The question was which pressure gave TiSi2 (Fddd) a lattice parameter a of 4.72 Å, within 0.01 Å. It was answered with calculations using PBEsol in Quantum ESPRESSO 7.5. The workflow allowed runs at 0, 4, 8, 12 and 16 GPa and at no other settings.

Starting at 0 GPa, the calculated value was 4.76 Å. The current value was too high, and pressure usually shortens the lattice parameters. Accordingly, 4 GPa was chosen as the next setting. Its run gave 4.72 Å. This was within the tolerance of the target, and the search ended after two runs.